The aim is to find the thickness of a film with (110) faces at which AlP (zinc blende) has an electron affinity of 4.7 eV, to within 0.1 eV. Calculations use PBE0@PBE in GPAW. All crystals entered the calculations in structures previously relaxed with PBEsol. The setting can take the values 5.8, 9.7, 13.6 and 17.4 Å, and runs at intermediate settings are not possible.

The first run, at 13.6 Å, gives 4.2 eV. The result falls short of the target. To find the direction, we run at 5.8 Å and obtain 4.7 eV. The result is close enough to 4.7 eV, and no further runs are needed.